Determination of the biaxial strain in the (0001) plane that yields a target volume per atom in VW4N5 (P-6m2)

At which biaxial strain in the (0001) plane does the volume per atom of VW4N5 (P-6m2) come to 9.61 Å³, within 0.01 Å³? This is determined from PET-OMAD-S calculations carried out in UPET. The available runs are restricted to -2.25, -1.5, -0.75 and 0 %, and no intermediate settings can be computed.

The first run, at 0 %, gives 9.78 Å³. The current value is too high. It is known that stretching a crystal usually gives it more volume. The search therefore moves to -0.75 %, which yields 9.70 Å³.

Linear estimation from the last two results places the target near -1.59 %. The closest setting available is -1.5 %, where the value is 9.61 Å³. The target, 9.61 Å³, is thus reached within the tolerance after three runs.